## Which of the crystals with the fluorite structure has the required elastic constant C11

Which of 12 crystals with the fluorite structure has an elastic constant C11 of 186 GPa, within 20 GPa? We calculated the elastic constant C11 for one candidate at a time with SevenNet-0 in SevenNet. From earlier calculations, the candidates have the following volumes per atom:

```
candidate  volume per atom (Å³)
GeSn2                     28.24
NiSi2                     13.40
AuSb2                     27.15
IrSi2                     15.64
BaF2                      20.58
ZrO2                      11.38
CaCl2                     25.67
MgF2                      10.49
HfO2                      10.89
NiGe2                     15.83
CaF2                      14.01
TiO2                       9.35
```

Among earlier results for crystals with the fluorite structure, those with a larger volume per atom mostly have a lower elastic constant C11, which guides the choice here.

1. First up is TiO2: its elastic constant C11 comes out at 566 GPa.
2. That is too high, so next is a crystal with a larger volume per atom: AuSb2, at 27.15 Å³. It gives 85 GPa.
3. From the last two runs, a linear estimate points to a volume per atom of about 23.41 Å³. CaCl2, with 25.67 Å³, is closest among the rest and yields 88 GPa.
4. Too low. A smaller volume per atom should help, so BaF2 (20.58 Å³) comes next, giving 97 GPa.
5. Below the target, hence a smaller volume per atom: NiGe2, with 15.83 Å³, gives 127 GPa.
6. Since the value falls short, we chose NiSi2, with a smaller volume per atom of 13.40 Å³, and obtained 167 GPa.

This is the crystal sought, so the search ends here.